**Target mean nearest-neighbour distance of GaBP2 (R3m): search over biaxial strain in the (0001) plane**

The biaxial strain in the (0001) plane at which the mean nearest-neighbour distance of GaBP2 (R3m) comes to 2.078 Å, within 0.001 Å, is sought. Calculations were performed with PBE in Quantum ESPRESSO. No settings other than -1.6, -0.8, 0, +0.8 and +1.6 % were considered in the calculations.

The search is started at 0 %, where 2.084 Å is obtained.

The next run used −0.8 %, which gave 2.079 Å. This setting was chosen on the side indicated by physics, since stretching a crystal usually moves its atoms apart and the preceding value was too high.

The deviation from the target is within the tolerance. The search was therefore closed.